### The biaxial strain in the (001) plane at which Mg2TiO4 (P4_122) reaches the mean nearest-neighbour distance I was after

For Mg2TiO4 (P4_122), I searched for the biaxial strain in the (001) plane that sets its mean nearest-neighbour distance to 1.9347 Å, within 0.0010 Å, using AM05 in VASP. The settings available to me were limited to -4.5, -3, -1.5 and 0 %.

My first run, at 0 %, gives 1.9513 Å. So far the value was too high. It is well established that stretching a crystal usually moves its atoms apart, so the next setting to try was -1.5 %, and it gave 1.9446 Å. Still not there, although the trend is right. A step further, to -3 %, gives 1.9348 Å. This falls within the tolerance, and I stopped there.